At which biaxial strain in the (0001) plane does the maximum zone-centre phonon frequency without LO shift of W2MoS6 (P3m1) come to 427 cm⁻¹, within 2 cm⁻¹? We determine this with PET-MAD-S 1.6+D3(BJ) in UPET. Only the settings -3, -1.5, 0, +1.5 and +3 % are open to calculation.

At 0 %, the first run yields 443 cm⁻¹. To find the direction from a value that is too high, we add a run at +3 %, which yields 428 cm⁻¹. This lies within the tolerance of the target, so the search ends.